Here, 13 crystals of three elements are candidates. One of them should have a band gap of 0.72 eV, within 0.08 eV. The candidates are calculated one by one with LDA, using PySCF 2.15.1. Relaxation of the structures was done beforehand, with PBEsol. The mean atomic mass is already known for each candidate. It is listed below.

```
candidate     structure  mean atomic mass (u)
HfMn6Sn6         P6/mmm                    94
La3InN            Pm-3m                   109
CdGeAs2           I-42d                    84
ScPdSb     half-Heusler                    91
Y2AgAu          Heusler                   121
AlBP2             P-4m2                    25
Mn3Zn2Au          P-3m1                    82
LiZnP      half-Heusler                    34
Cs2TeI6           Fm-3m                   128
K3BrO             Pm-3m                    43
AlBN2              P3m1                    16
SiGe3C4           P-43m                    37
Cr2CuSe4         spinel                    69
```

It has been found for crystals of three elements that, where the mean atomic mass is higher, the band gap is mostly smaller. This guides the search.

1. First, CdGeAs2 is calculated. The result is 0.00 eV.
2. The result is too low. A lower mean atomic mass is therefore sought. K3BrO is chosen (43 u), and it gives 0.73 eV.

With this crystal, the search is complete after two runs.